Which strain along [001] under uniaxial stress gives MnFe2Ni3 (Pmma) a mean nearest-neighbour distance of 2.486 Å, within 0.001 Å? Runs with MEAM in LAMMPS settle it. Runs are possible only at the following settings: -1.5, -0.75, 0, +0.75 and +1.5 %.

First run: 0 %, result 2.497 Å. Too high. One point gives no direction, so the next run is at -0.75 %, with 2.503 Å. A straight line through the last two runs reaches the target at about +1.37 %. The nearest available setting is +1.5 %, which gives 2.486 Å. Close enough to the target. Search finished after three runs.